**Search among crystals of space group P-1 for a target minimum direct gap**

Among 9 crystals of space group P-1, one with a minimum direct gap of 1.32 eV within 0.20 eV is sought. HSE06@PBE calculations in GPAW treat one candidate at a time. All crystal structures are those relaxed with PBE+D3(BJ) before the present runs. Each candidate with its known mean atomic mass:

```
candidate    mean atomic mass (u)
NaBH8O7                       9.1
NaH4C3N3O4                   11.3
Sn3Se2S4                     71.4
Re3S4Cl                      90.3
Re3Te2Se2Br                 131.5
BiPF10                       35.8
LiBH8O7                       8.1
KBH8O7                       10.0
RbBH8O7                      12.7
```

In earlier results for crystals of space group P-1, those whose mean atomic mass is higher mostly have a smaller minimum direct gap. The selection follows this rule, restricted to crystals of space group P-1.

Sn3Se2S4 comes first and gives 1.81 eV. The result exceeds the target. Next is Re3S4Cl, whose mean atomic mass is higher at 90.3 u, and it gives 1.99 eV. With Re3S4Cl, the result moved the wrong way despite its mean atomic mass. Other factors play a part, and the search goes on. The next candidate, Re3Te2Se2Br, has a higher mean atomic mass of 131.5 u and gives 1.45 eV. The search stops here, since this crystal meets the target. Total: three runs.